I looked for the biaxial strain in the (11-20) plane at which Mn2TeSe (P-6m2) has an in-plane stress of 0.66 GPa, within 0.09 GPa. The runs used PBE in GPAW 26.7.0. We can only run it at -1, -0.5, +0.5 and +1 %.

The starting point was -0.5 %, which gave -0.49 GPa. The value is too low. From physics, more stretching needs more tensile stress. So the next run uses +1 %. The result is 0.94 GPa. A linear estimate from the last two runs puts the target near +0.71 %. I used +0.5 %, the closest setting available. The result was 0.48 GPa. No setting hits the target. +0.5 % and +1 % sit next to each other, and 0.66 GPa falls between their results. Neither is close enough. The best is +0.5 % at 0.48 GPa. Linear interpolation puts the target at about +0.70 %.